## Finding the strain along [100] under uniaxial stress that gives Nb6W (Fmmm) a wanted uniaxial stress

At which strain along [100] under uniaxial stress does the uniaxial stress of Nb6W (Fmmm) reach -2.71 GPa, within 0.50 GPa? We answer this with MACE-MPA-0 calculations in MACE 0.3.16. Only the settings -2.4, -1.2, +1.2 and +2.4 % are available for runs.

The first run, at +1.2 %, gives 2.53 GPa. The current value is too high. Since more stretching needs more tensile stress, we choose -2.4 %, and the result is -5.07 GPa. Draw a straight line through the last two results: it hits the target near -1.3 %. The nearest setting we can use is -1.2 %, and it gives -2.56 GPa. The result is within the tolerance, so no more runs are needed. The search took three runs.